For Ga2In2SeS3 (single layer), I look for the share of Ga replaced by Al that brings the lattice parameter a to 3.7537 Å, with a tolerance of 0.0009 Å. Each run is an r2SCAN calculation in VASP. For this question, I am limited to 0, 25, 50, 75 and 100 %.

I start with a run at 50 % and obtain 3.7625 Å. That is too high, and a single run does not tell me which way to go, so I make a second run at 25 %. It gives 3.7662 Å. The value moved away from the target. Going the other way, to 100 %, I get 3.7535 Å. This result lies within the tolerance of the target value, so no further run is needed. Between the runs, an interpolation places exactly 3.7537 Å at roughly 98.9 %.